Which of 16 crystals of four elements has an effective electron mass of 0.280 mₑ, within 0.040 mₑ? We calculate the effective electron mass with PBE in SIESTA 5.4.2, one candidate at a time. The structures used here were relaxed beforehand with PBEsol, another method.

Here is the band gap for each candidate, as found in earlier calculations.

\begin{tabular}{lrr}
\hline
candidate & structure & band gap (eV) \\
\hline
Ca3Hf4SnO12 & Im-3 & 4.2 \\
Al7GaAs6P2 & Imm2 & 1.3 \\
BaSn2PbO6 & P4/mmm & 0.9 \\
ZrSnPb2O6 & I4mm & 2.4 \\
ScZnInO4 & R3m & 2.0 \\
MgScGaO4 & R3m & 3.3 \\
LaYTa2O8 & P2 & 3.9 \\
Y2ScGaN4 & R3m & 0.5 \\
LaLuSi2O7 & C2 & 4.8 \\
YSc2Ga3N6 & Cm & 1.0 \\
ZnCdSeS & P3m1 & 0.8 \\
BaSr2Sn3O9 & P4/mmm & 0.9 \\
Hf2SiGeO8 & I-4 & 4.5 \\
Y2ScInO6 & R3 & 3.9 \\
Al3GaIn2N6 & Cm & 1.8 \\
AlGa7As6P2 & Cm & 1.0 \\
\hline
\end{tabular}

For crystals of four elements, earlier results suggest that a larger band gap usually goes with a larger effective electron mass. This helps us decide which candidate to try. First up is Hf2SiGeO8, for which we obtain 1.224 mₑ. To bring the value down toward the target, we try Al7GaAs6P2, with a smaller band gap of 1.3 eV. The result is 0.214 mₑ. A linear estimate from the last two results suggests a band gap of about 1.5 eV. Among the crystals still left, Al3GaIn2N6 is nearest, at 1.8 eV. Its result is 0.204 mₑ. Against our expectation, Al3GaIn2N6 gives a result further from the target. Clearly more than the band gap matters here, and we carry on. Since the value falls short, we look for a larger band gap. ScZnInO4 has 2.0 eV, and its result is 0.265 mₑ. We are now close enough to the target of 0.280 mₑ, and this crystal is the one we wanted.